### Strain along [010] under uniaxial stress as a means of setting the minimum direct gap of ZrPtS4 (P2/m)

This study identifies, by calculation, the strain along [010] under uniaxial stress required for the minimum direct gap of ZrPtS4 (P2/m) to equal 0.722 eV within 0.007 eV. All runs use PBE+D3(BJ) as implemented in GPAW 26.7.0. The search is restricted to the discrete settings -4.5, -3, -1.5 and 0 %.

Starting at 0 %, we obtain 0.798 eV. With the extreme setting yielding an excessive value in the first run, the remaining candidates all lie on a single side. The subsequent calculation at −3 % returns 0.726 eV. This value meets the target within the tolerance, and no further calculations are required.